Here we search for a maximum zone-centre phonon frequency without LO shift of 739.50 cm⁻¹, within 20.00 cm⁻¹, among 16 crystals of two elements. Candidates are calculated one at a time with MACE-MPA-0 in MACE 0.3.16.

The following table gives the known mean atomic mass for each candidate.

| candidate | mean atomic mass (u) |
|---|---|
| AlCu (CsCl type) | 45.26 |
| Al4Cu (C2/m) | 34.29 |
| Al3Ag (P4/mmm) | 47.20 |
| GeC (P3m1) | 42.32 |
| Cr2C (CdI2 type) | 38.67 |
| Si9C5 (R3m) | 22.34 |
| Ni2Rh (CdI2 type) | 73.43 |
| Co2Ni (CdI2 type) | 58.85 |
| BaPb5 (P6/mmm) | 195.55 |
| TiMo (CsCl type) | 71.91 |
| CoCu4 (C2/m) | 62.62 |
| Fe5Cu3 (I4/mmm) | 58.73 |
| V7Mn (I4/mmm) | 51.44 |
| ZnAu (CsCl type) | 131.18 |
| PrB6 (Pm-3m) | 29.40 |
| Si2Ge3 (R3m) | 54.81 |

For crystals of two elements, a higher mean atomic mass mostly goes with a lower maximum zone-centre phonon frequency without LO shift, according to earlier results. This helps us decide which candidate to try.

1. Our first run is for Fe5Cu3, which gives 264.36 cm⁻¹.
2. That is too low, so the next candidate should have a lower mean atomic mass: Si9C5, with 22.34 u. It gives 728.95 cm⁻¹.

The result is within the tolerance, and this crystal is the one the search was after.